This memo tracks a search through 12 crystals that contain indium for an effective electron mass of 0.259 mₑ, within 0.007 mₑ. Each candidate is run separately with LDA in CP2K 2026.2. We already have the band gap of every candidate from earlier calculations. The table sums it up.

| candidate | structure | band gap (eV) |
|---|---|---|
| AlGa2In3Se3S3 | Cm | 0.6 |
| AlGa2In2P5 | R3m | 0.8 |
| YInCdO4 | R3m | 1.0 |
| CaInAsO | P6_3mc | 0.8 |
| GaInSeS2 | Cmc2_1 | 1.2 |
| In2CdS4 | spinel | 1.1 |
| GaIn2P3 | Imm2 | 0.7 |
| Al3InAs4 | R3m | 1.0 |
| In2BrClO2 | Pmm2 | 2.0 |
| Ga3InS4 | P3m1 | 1.2 |
| Al2GaIn2N5 | Cm | 1.3 |
| ScInGe2O7 | C2 | 3.0 |

Earlier work on crystals that contain indium gives a useful rule of thumb: larger band gap, mostly larger effective electron mass. That is what steers the next pick.

We start with GaInSeS2. Its effective electron mass is 0.144 mₑ.

Since the value is too low, we try Al2GaIn2N5, which has a larger band gap of 1.3 eV. Result: 0.181 mₑ.

Too low. Next is In2BrClO2, whose band gap is larger at 2.0 eV, and it gives 0.263 mₑ.

So this is the one, and the search ends here.